Thickness of a film with (010) faces required for a given band gap in Cd4Se3S (Cm)

Target: band gap of Cd4Se3S (Cm) equal to 1.43 eV, within 0.04 eV. The thickness of a film with (010) faces needed is found from PBE calculations in GPAW 26.7.0. Only the settings 4.3, 6.5, 8.7 and 10.8 Å are available for calculation.

The search begins at 4.3 Å, which gives 2.16 eV.

8.7 Å was chosen next, because the first run, made at one end of the range, had given a value that was too high and left settings on only one side. It gave 1.58 eV.

Since the last step fell short, the setting is moved on to 10.8 Å, which gives 1.42 eV.

This falls within the tolerance, so no further settings were tried.